Among 12 crystals that contain indium, we look for a mean nearest-neighbour distance of 2.4872 Å, within 0.0200 Å. Calculations with LDA in CP2K 2026.2 test the candidates one after another.

Each candidate comes with a known mean atomic mass:

```
candidate   structure  mean atomic mass (u)
Al2In3P5         Imm2                  55.3
AlIn2SbAs2       P3m1                  88.0
In2PN           P-4m2                  68.7
GaInSeS          P3m1                  73.9
Y2ScInN4         C2/m                  49.2
AlIn2AsN2          Cm                  59.9
ZrInN2         P4/mmm                  58.5
AlIn2P3          P3m1                  58.3
Al2InBP4          R3m                  37.9
GaInBiAs         Pmm2                 117.1
ScAlIn2O6       P-6m2                  39.8
ScIn3N4         P-43m                  55.7
```

A rule from earlier results applies to crystals that contain indium. Those with a higher mean atomic mass mostly have a larger mean nearest-neighbour distance. So the mean atomic mass guides the choice.

We start with In2PN. The result is 2.2813 Å. Below target, so the search turns to a higher mean atomic mass. AlIn2SbAs2 has 88.0 u and gives 2.5941 Å. Next comes a linear estimate: a mean atomic mass of about 81.4 u. That points to GaInSeS, whose mean atomic mass is 73.9 u. It gives 2.4784 Å. Close enough. This is the crystal with a result near 2.4872 Å, and no more candidates are needed.